The task is to find, among 11 crystals that contain tellurium, one whose minimum direct gap is 0.704 eV, within 0.040 eV. I calculate candidates one by one with PBE+D3 in GPAW. I relaxed the crystal structures beforehand with r2SCAN+D3(BJ), a different method from the one behind these values.

Here is the known mean atomic mass of every candidate.

```
candidate	structure	mean atomic mass (u)
Ga4TeSe3	Cm	80
In6Te2Se3S	Cm	101
In8Te3Se3S2	Pm	100
GaTeCl	Pnnm	78
BiSbTe3	P2/m	143
Ga6Te2Se3S	Cm	79
Al6Te2Se3S	Cm	57
GaIn3Te2S2	P3m1	92
Ga8Te3Se3S2	Pm	78
Al8Te3Se3S2	Pm	56
BiSbTe2Se	P2_1/m	133
```

For crystals that contain tellurium, earlier results show the minimum direct gap mostly falling as the mean atomic mass rises. I use this to pick the next candidate.

The first candidate is BiSbTe2Se, with a minimum direct gap of 0.199 eV. The result falls short, so a crystal with a lower mean atomic mass comes next. For In6Te2Se3S (101 u) I get 0.456 eV. Too low, so I move to a lower mean atomic mass. GaIn3Te2S2 has 92 u and comes out at 0.525 eV. Since the result lies below the target, I pick Ga4TeSe3, whose mean atomic mass is lower at 80 u. It gives 0.727 eV. It falls within the tolerance, so this crystal is the one, found after four runs.